Aim of these runs: find the pressure at which the lattice parameter c of Cs2Pb2I3Cl3 (P-4m2) comes to 11.71 Å within 0.05 Å. Method: PBE, program: the unnamed code. I can only run the calculations at 0, 1.5, 3 and 6 GPa.

Starting point: 0 GPa, giving 12.25 Å. The value so far is too high. Since pressure usually shortens the lattice parameters, I moved to 1.5 GPa, which gives 12.01 Å. The linear estimate from the last two runs is about 3.4 GPa. Nearest setting available: 3 GPa. Result: 11.83 Å. Still short of the target in the same direction, so next is 6 GPa. Result: 11.56 Å. No setting reaches 11.71 Å within the tolerance. The neighbouring settings 3 GPa and 6 GPa give results on either side of it, but neither is close enough. The closest is 3 GPa, at 11.83 Å. A straight line between the two results reaches 11.71 Å at about 4.3 GPa.